At which biaxial strain in the (001) plane does the volume per atom of GeSnTe2 (P4/mmm) reach 30.34 Å³, within 0.10 Å³? This was determined with r2SCAN calculations in VASP. At 0, +1, +2 and +3 %, and at no other setting, runs could be performed.

At 0 %, the initial value is 29.52 Å³.

So far the result is too low, and stretching a crystal usually gives it more volume. The search therefore moves to +1 %, where the value is 30.12 Å³.

Since the previous step helped but fell short, +3 % is tried next and gives 31.30 Å³.

Somewhere between +1 % and +3 % the target must be reached, and a run at +2 % gives 30.71 Å³.

The settings +1 % and +2 % are neighbours among those available, and the target of 30.34 Å³ lies between their results. Neither result is within the tolerance, however. The closer of the two is +1 %, with 30.12 Å³, and a straight line between the two results reaches 30.34 Å³ at about +1.4 %.